A target electron affinity among films with (11-20) faces

The goal is to find, among 10 films with (11-20) faces, a crystal with an electron affinity of 3.8 eV. A deviation of 0.1 eV is accepted. The electron affinity of each candidate is computed separately with PBEsol in Quantum ESPRESSO. The band gap of each candidate is known from earlier calculations. The values are listed below.

```
candidate            crystal structure   film  band gap (eV)
BaCaS2(11-20)                     R-3m  4.2 Å           2.78
InBP2(11-20)                       R3m  3.6 Å           1.17
Ge4SnTe4Se(11-20)                  R3m  4.2 Å           0.53
In2SbP(11-20)                     P3m1  6.6 Å           0.64
GaN(11-20)                        R-3m  9.4 Å           0.56
ZnCd4Te4Se(11-20)                  R3m  6.7 Å           1.48
Al3Ga2Sb2As3(11-20)                R3m  8.3 Å           0.79
TlBiS2(11-20)                     R-3m  4.1 Å           1.85
LaH2F(11-20)                    P6/mmm  4.1 Å           3.07
VGe2Sb(11-20)                      R3m  3.6 Å           0.30
```

For films with (11-20) faces, earlier results link the band gap and the electron affinity. Where the band gap is larger, the electron affinity is mostly smaller. This guides the selection.

The calculation for LaH2F(11-20) comes first. It yields 1.7 eV. The result falls short of the target. So we choose InBP2(11-20), whose band gap is smaller at 1.17 eV. Its result is 4.2 eV. The target is estimated at a band gap of about 1.47 eV by a straight line through the last two points, and ZnCd4Te4Se(11-20), with 1.48 eV, is the closest remaining choice. It gives 3.8 eV. This crystal fulfils the target of 3.8 eV. The search is complete.